This search goes through 8 crystals that contain tellurium, one at a time, until one shows an effective electron mass of 0.124 mₑ within 0.003 mₑ. Method: PBE+D3(BJ) in SIESTA 5.4.2. Band gap of each candidate, from earlier calculations:

```json
[
  {"candidate": "Cd3TeSeS", "structure": "Cc", "band gap (eV)": 0.62},
  {"candidate": "Mg2Zn2Te3Se", "structure": "Pm", "band gap (eV)": 1.04},
  {"candidate": "GaIn3TeSe3", "structure": "Cm", "band gap (eV)": 0.32},
  {"candidate": "MgZn3Te2S2", "structure": "P3m1", "band gap (eV)": 0.62},
  {"candidate": "Ga4TeSe3", "structure": "Cm", "band gap (eV)": 0.53},
  {"candidate": "MgCdTe2", "structure": "P3m1", "band gap (eV)": 1.48},
  {"candidate": "Li2Te", "structure": "antifluorite", "band gap (eV)": 2.76},
  {"candidate": "Cd6Te3Se2S", "structure": "Cm", "band gap (eV)": 0.46}
]
```

Earlier results for crystals that contain tellurium show that those with a larger band gap mostly have a larger effective electron mass. This guides the choice.

The first candidate is Li2Te. Its effective electron mass comes out as 0.347 mₑ. The value lies above the target. A smaller band gap is called for, and Cd3TeSeS, at 0.62 eV, gives 0.079 mₑ. A linear estimate from the last two results points to a band gap near 0.98 eV. The closest remaining candidate is Mg2Zn2Te3Se, at 1.04 eV, which gives 0.125 mₑ. Close enough to 0.124 mₑ, so this crystal is the one looked for.